In search of the right pressure: the lattice parameter c of Bi2SeO2 (I4/mmm)

At which pressure does the lattice parameter c of Bi2SeO2 (I4/mmm) reach 12.143 Å, within 0.020 Å? Calculations with PBE in VASP are used to answer this question. Calculations are available only at the following settings: 0, 1.5, 3 and 4.5 GPa.

Starting at 3 GPa gives a value of 12.189 Å. It is well established that pressure usually shortens the lattice parameters. As the current result was too high, the setting 4.5 GPa was the sensible next choice, and it returned 12.096 Å. No setting met the target. The results at 3 GPa and 4.5 GPa, which are neighbouring settings, bracket 12.143 Å, yet neither lies within the tolerance. The closer of the two is 3 GPa, at 12.189 Å, and a straight-line interpolation between them reaches the target near 3.7 GPa.